# Locating the isotropic strain at which CdSe (wurtzite) attains a given volume per atom

Using PBE in the unnamed code, we determined the isotropic strain required for the volume per atom of CdSe (wurtzite) to equal 33.22 Å³ within 0.03 Å³. Runs are available at -2.38, 0, +3.74 and +3.81 % and at no other settings.

The first calculation, at +3.81 %, gave 33.29 Å³. The next setting, 0 %, was selected on physical grounds: the value so far was too high, and a stretched lattice has more volume per atom. This run gave 29.76 Å³. A straight line through the last two points reaches the target at about +3.734 %. The nearest available setting is +3.74 %, which gave 33.22 Å³. With this value inside the tolerance, the search was concluded.